Among 15 crystals of three elements, the task is to find one with a maximum zone-centre phonon frequency without LO shift of 760.2 cm⁻¹, within 20.0 cm⁻¹. Candidates were run with SevenNet-0+D3(BJ) in SevenNet 0.13.0, one by one.

The mean atomic mass of every candidate is already known and is listed below.

| candidate | mean atomic mass (u) |
|---|---|
| Sr2Br2O (Cmmm) | 70.2 |
| Al5Sb4As (Imm2) | 69.7 |
| Ga3InTe4 (P3m1) | 104.3 |
| MgHg3O4 (Pm) | 86.3 |
| CrMoS4 (P-6m2) | 46.0 |
| TiNiGe (half-Heusler) | 59.7 |
| LiNbO3 (R-3) | 29.6 |
| Ga8As3P5 (Pm) | 58.6 |
| LiNbS3 (R3c) | 39.2 |
| Sb2TeSe (P3m1) | 112.5 |
| AlAuF4 (Cmmm) | 50.0 |
| Ga3InSe4 (Cm) | 80.0 |
| Hg4Te3Se (P-43m) | 158.0 |
| LaLuO3 (P3m1) | 72.4 |
| HfGeO4 (P6_3mc) | 52.5 |

Earlier data on crystals of three elements point the way here. Those with a higher mean atomic mass mostly show a lower maximum zone-centre phonon frequency without LO shift.

Starting with LaLuO3, the calculated maximum zone-centre phonon frequency without LO shift is 521.5 cm⁻¹.

The value falls short, which points to a crystal with a lower mean atomic mass. Next is CrMoS4 (46.0 u), giving 425.9 cm⁻¹.

Here CrMoS4 moved the result away from the target, against expectation from the rule of thumb. The mean atomic mass alone does not settle it, and we go on. Since the value is too low, the next candidate should have a lower mean atomic mass. That is LiNbO3, at 29.6 u, and it yields 764.2 cm⁻¹.

That settles it. This crystal is the one looked for, after three runs in total.